Out of 13 arsenic-doped crystals, one with a maximum gap near the Fermi level of 2.279 eV is sought, within 0.070 eV. Each candidate is calculated in turn with PBE in the unnamed plane-wave code.

The change in volume per atom of each candidate is known from earlier calculations:

```
candidate       crystal structure                                                                defect  change in volume (%)
NaSb3F10                     P6_3                                            As-doped, cell of 28 atoms                 0.578
NbAlO4                       C2/m                                            As-doped, cell of 48 atoms                 1.860
Sc2O3                        R-3c                                            As-doped, cell of 40 atoms                 4.040
Zn3Cd8HgSe10S2                 P1                                            As-doped, cell of 24 atoms                −0.250
ScGa2N3                    P6_3mc                                            As-doped, cell of 48 atoms                 2.849
Si7Sn                        Pmm2                                            As-doped, cell of 32 atoms                −1.759
KBiTe2                       R-3m  As-doped, −0.8% biaxial strain in the (0001) plane, cell of 28 atoms                −0.237
Zn2SeS                       P3m1    As-doped, +1% biaxial strain in the (0001) plane, cell of 36 atoms                 0.484
NaLaSeO                       R3m                                            As-doped, cell of 52 atoms                 0.213
SiO2                       P6_322                                            As-doped, cell of 36 atoms                 2.116
HfTiNi2Sn2                 Pmn2_1                                            As-doped, cell of 24 atoms                −1.644
ZnAlInSe4                     I-4                                            As-doped, cell of 35 atoms                −0.204
ZnCd2S3                      Imm2                                            As-doped, cell of 30 atoms                 0.889
```

Previous results for arsenic-doped crystals suggest a link: a larger change in volume per atom mostly comes with a larger maximum gap near the Fermi level. The choice of candidates follows this.

The first candidate is As-doped KBiTe2. Its maximum gap near the Fermi level comes out as 1.017 eV. Too low. The search moves to a larger change in volume per atom and takes As-doped SiO2 (2.116 %). Its result is 2.284 eV. That settles it: this is the crystal that was looked for.